## Screening films that contain silver for a given surface energy

We look for a surface energy of 1.104 J/m², within 0.020 J/m², among 11 films that contain silver. Each candidate is calculated in turn with EAM in LAMMPS 22 Jul 2025. Here are the mean nearest-neighbour distances of all candidates, taken from earlier calculations.

```
candidate        crystal structure   film  mean nearest-neighbour distance (Å)
Al3Cu3Ag(11-20)                R3m  6.9 Å                                 2.61
Ag2Au(0001)              CdI2 type  7.2 Å                                 2.84
Ag3Pd(100)                  I4/mmm  6.2 Å                                 2.79
TaCo2Ag(110)               Heusler  4.3 Å                                 2.56
AlCu2Ag2(11-20)                R3m  5.6 Å                                 2.60
CoCu3Ag(010)                  Imm2  7.3 Å                                 2.54
Al3Co2Ag2(010)                  Cm  5.7 Å                                 2.58
AlAg(11-20)                   R-3m  8.7 Å                                 2.78
AgPt(11-20)                WC type  4.2 Å                                 2.63
Al2CuAg(110)                  P4mm  7.9 Å                                 2.70
Ag3Pt(111)              Cu3Au type  6.9 Å                                 2.76
```

For films that contain silver, earlier results suggest that mean nearest-neighbour distance and surface energy move in opposite directions: a larger mean nearest-neighbour distance usually means a lower surface energy. This is how the candidates are chosen.

Candidate 1 is TaCo2Ag(110). The calculation gives 1.424 J/m². Since the value lies above the target, we take Al2CuAg(110), whose mean nearest-neighbour distance is larger at 2.70 Å. Its result is 1.132 J/m². That is above the target, so the next candidate has a larger mean nearest-neighbour distance: Ag3Pt(111), at 2.76 Å. It gives 1.249 J/m². Ag3Pt(111) does not follow the rule of thumb: its result is further from the target. Other factors besides mean nearest-neighbour distance play a part, so we go on. Since the value lies above the target, we take Ag3Pd(100), whose mean nearest-neighbour distance is larger at 2.79 Å. Its result is 1.100 J/m². Since this lies within the tolerance, the search ends with this crystal.